For GaAlN2 (P3m1), the strain along [1-100] under uniaxial stress is sought at which the uniaxial stress equals -6.083 GPa to within 0.600 GPa. The runs were made in VASP with PBE. Only the settings -2, -1, +1 and +2 % are available for the runs.

A first run was made at +1 %, giving 2.967 GPa.

The result so far is too high. Given that more stretching needs more tensile stress, the appropriate next setting is -2 %, and the value obtained with it is -5.946 GPa. The result lies within the tolerance of the target, and no further runs are made. In total, two runs were required.